## TiAl (P4/mmm): pressure required for a given product of resistivity and mean free path

Calculations with vdW-DF-cx in VASP are used to find the pressure at which the product of resistivity and mean free path of TiAl (P4/mmm) equals 8.290 ×10⁻¹⁶ Ω m² to within 0.020 ×10⁻¹⁶ Ω m². Only 0, 2, 4, 6 and 8 GPa are available as settings for the runs.

Run 1 at 0 GPa: 8.768 ×10⁻¹⁶ Ω m². Setting 2 GPa was chosen next. The first run, at the end of the available range, had given a value above the target, which leaves only settings on one side. The run with 2 GPa gives 8.623 ×10⁻¹⁶ Ω m².

By a linear estimate the target lies at about 6.6 GPa. The nearest setting, 6 GPa, is run next and gives 8.370 ×10⁻¹⁶ Ω m². The last two runs, joined by a straight line, point to roughly 7.3 GPa. Run at 8 GPa: 8.284 ×10⁻¹⁶ Ω m². That meets the target of 8.290 ×10⁻¹⁶ Ω m² within the set tolerance, so no further runs are needed.